At what biaxial strain in the (0001) plane does HfSiC2 (R3m) have a density of 6.975 g/cm³, to within 0.010 g/cm³? I find out with calculations in VASP 6.6.1, using PBE. I can only run calculations at the following settings: 0, +0.75, +1.5 and +2.25 %.

A first calculation at 0 % yields 7.211 g/cm³. With the value too high at this point, I use the fact that stretching a crystal usually lowers its density. Accordingly I run +0.75 % next, which gives 7.132 g/cm³. Drawing a straight line through the two latest results, I expect the target at roughly +2.24 %. The nearest setting I can use is +2.25 %. It gives 6.980 g/cm³. This result lies close enough to 6.975 g/cm³, and the search ends after three runs.